Pressure as a control on the mean nearest-neighbour distance of Mo2Si5C7 (R3m)

For Mo2Si5C7 (R3m), the goal is a mean nearest-neighbour distance of 1.9034 Å within 0.0010 Å, and the pressure that gives it is sought through SevenNet-l3i5 calculations in SevenNet 0.13.0. The available settings were limited to 0, 2, 4 and 8 GPa.

A first run is made at 0 GPa and gives 1.9137 Å.

With the value too high, the choice of the next setting follows from the fact that pressure usually brings the atoms closer together. It is 4 GPa, with a result of 1.9027 Å.

This is within the tolerance, and the search ends after two runs.